Finding a target effective hole mass among crystals that contain phosphorus

Among 11 crystals that contain phosphorus, we want one whose effective hole mass is 0.113 mₑ, within 0.007 mₑ. The effective hole mass comes from PBEsol calculations in SIESTA 5.4.2, one crystal at a time. We did not relax the structures with the same method. The relaxation was done before, with r2SCAN.

Earlier calculations give the minimum direct gap of each candidate. The table lists them.

```
candidate          minimum direct gap (eV)
AlIn4P5 (R3m)                        1.011
AlGa3TlP5 (R3m)                      0.609
Zn2Si2SbAsP2 (P1)                    0.816
Al8As5P3 (P2)                        1.359
Zn2Ge2SbAsP2 (P1)                    0.500
Ga8As5P3 (P2)                        1.040
Al5As3P2 (I-4m2)                     1.442
Ga5As3P2 (Imm2)                      1.019
Ga3B2P5 (R3m)                        0.705
Mg2Ge2Sb3P (C2)                      0.476
BaMg2AsP (P4mm)                      1.282
```

We use a trend from earlier results. In crystals that contain phosphorus, a larger minimum direct gap usually comes with a larger effective hole mass. The first candidate is Zn2Si2SbAsP2. The calculation gives 0.184 mₑ. The result is too high, so we go to a smaller minimum direct gap. The next candidate is AlGa3TlP5 (minimum direct gap 0.609 eV). We get 0.219 mₑ. The rule of thumb fails for AlGa3TlP5. Its result moved away from the target. So the minimum direct gap alone does not decide it. We go on. A crystal with a smaller minimum direct gap was needed after this high value, and Mg2Ge2Sb3P, at 0.476 eV, was calculated, giving 0.108 mₑ. This matches the target of 0.113 mₑ. The search ends here.